# Screening crystals that contain germanium for a target density

The question addressed is which of 10 crystals that contain germanium reaches a density of 3.67 g/cm³, within 0.30 g/cm³. The density is obtained candidate by candidate from r2SCAN calculations in VASP.

The candidates are listed below together with their mean atomic mass, which is known beforehand.

| candidate | structure | mean atomic mass (u) |
|---|---|---|
| NiPt3Si2Ge2 | Pm | 105.67 |
| Ta12Si2GeSn | Fm-3 | 151.18 |
| CoNi3Si3Ge | Pm | 48.99 |
| VW2Si5Ge | I4mm | 70.19 |
| W2Mo2Si7Ge | P4mm | 69.07 |
| Ge2BiSb3Se8 | C222 | 96.52 |
| Si2GeSn3O12 | P2 | 37.61 |
| Si5Ge3 | Pm | 44.79 |
| GeSn | zinc blende | 95.67 |
| Ti3MoSi3Ge | Pmm2 | 49.55 |

Since earlier results for crystals that contain germanium show a higher density mostly where the mean atomic mass is higher, the candidates are chosen with this in view.

1. Ta12Si2GeSn is calculated first. Its density is 14.55 g/cm³.
2. Since the result is too high, the search moves to a lower mean atomic mass. The candidate Si2GeSn3O12, whose mean atomic mass is 37.61 u, gives 3.96 g/cm³.

The search among the crystals is therefore complete, with this crystal meeting the target of 3.67 g/cm³.